### Selecting crystals that contain cobalt by longitudinal speed of sound

Target: a longitudinal speed of sound of 6.4 km/s (within 0.1 km/s) among 13 crystals that contain cobalt. Candidates are calculated one at a time with PET-OMat-S using UPET.

For every candidate the mean atomic mass is available beforehand:

```
candidate         mean atomic mass (u)
Fe2CoNi2 (R3m)                    57.6
Co7Ir (Fmmm)                      75.6
AlCoNiPt (Pmm2)                   84.9
Fe2CoNiB4 (Pm)                    34.1
Co2NiPt (P3m1)                    92.9
Al6Co2Ni3Cu (Cm)                  43.3
CoNi2Pd (P-6m2)                   70.7
FeCoNi (Imm2)                     57.8
AlCoNiIr (Pmmm)                   84.2
Co5Ir3 (Cmm2)                    108.9
MnFe2Co (P3m1)                    56.4
AlCo2Rh (Immm)                    61.9
Ti2Co2SiGe (P-6)                  52.4
```

In earlier results for crystals that contain cobalt, those whose mean atomic mass is higher mostly have a lower longitudinal speed of sound. The selection follows this rule, restricted to crystals that contain cobalt.

Starting with Fe2CoNi2, the calculated longitudinal speed of sound is 5.3 km/s.

The result falls short of the target. Next is Fe2CoNiB4, whose mean atomic mass is lower at 34.1 u, and it gives 7.8 km/s.

By linear estimate from the last two results, the target lies near a mean atomic mass of 47.3 u. The closest remaining candidate, Al6Co2Ni3Cu at 43.3 u, gives 6.4 km/s.

This matches the target of 6.4 km/s within the tolerance, so the crystal is the one looked for.